At what biaxial strain in the (0001) plane does the mean nearest-neighbour distance of MgZnSe2 (P3m1) reach 2.4641 Å, within 0.0006 Å? We answer this with PBEsol calculations in Quantum ESPRESSO. Runs are limited to -1.5, -1, -0.5 and 0 %, and no intermediate settings are available.

The initial calculation at 0 % yields 2.4719 Å. So far the value is too high. It is known that stretching a crystal usually moves its atoms apart. The search therefore moves to -0.5 %, which gives 2.4678 Å. From the last two runs, a linear estimate puts the target at roughly -0.95 %. The run at -1 %, the nearest available setting, gives 2.4638 Å. This agrees with the target of 2.4641 Å within the tolerance, and the search ends after three runs.